The task is to find, among 14 crystals of space group Pmm2, one whose minimum direct gap equals 2.93 eV to within 0.10 eV. Candidates are calculated one after another with PBE, using GPAW. The atomic positions and cell shapes come from a prior relaxation at the PBEsol level.

The candidates are listed below together with their mean atomic mass, which is known beforehand.

```
candidate    mean atomic mass (u)
TiPbBi2O6                      77
Zr3HfO8                        48
SrZnAsI                        89
ZnCdSeS                        72
Hf3TiO8                        59
AlGa3Sb4                       90
Ta2O5                          63
Y2HSe2I                        77
Zr2HfTiO8                      45
Hf3SnO8                        65
Ba3Sn4PbO12                    64
CaTi2SnO6                      35
BaCaTi2O6                      37
KScZr2O6                       36
```

The choice of candidates is guided by a trend seen in earlier results for crystals of space group Pmm2, in which a higher mean atomic mass is mostly accompanied by a smaller minimum direct gap.

1. Calculated first, AlGa3Sb4 has a minimum direct gap of 0.38 eV.
2. Since the value is too low, the next candidate should have a lower mean atomic mass. Zr3HfO8, with 48 u, gives 4.26 eV.
3. Linear estimation gives a mean atomic mass of about 62 u for the target. Among the candidates left, Ta2O5 lies nearest at 63 u, and its result is 2.72 eV.
4. A linear estimate from the last two results gives a mean atomic mass of about 61 u. Hf3TiO8 is nearest among those left. Its mean atomic mass is 59 u, and it gives 2.90 eV.

With this value close to 2.93 eV, the search has found its crystal after four runs.